At which biaxial strain in the (100) plane does the density of As2Se3 (C2/m) reach 5.38 g/cm³, within 0.01 g/cm³? Calculations with PET-OMat-S+D3(BJ) in UPET answer this. The search is limited to the settings -2, -1, 0, +1 and +2 %, since runs are possible there and nowhere else.

The search starts at 0 %. The result is 5.53 g/cm³. So far the result is too high. It is known that stretching a crystal usually lowers its density. This points to +1 % as the next setting, which gives 5.46 g/cm³. A linear estimate from the last two runs points to about +2.1 %. The closest setting on offer is +2 %. It gives 5.38 g/cm³. This is within tolerance: 5.38 g/cm³ at +2 %. The search stops here, after three runs.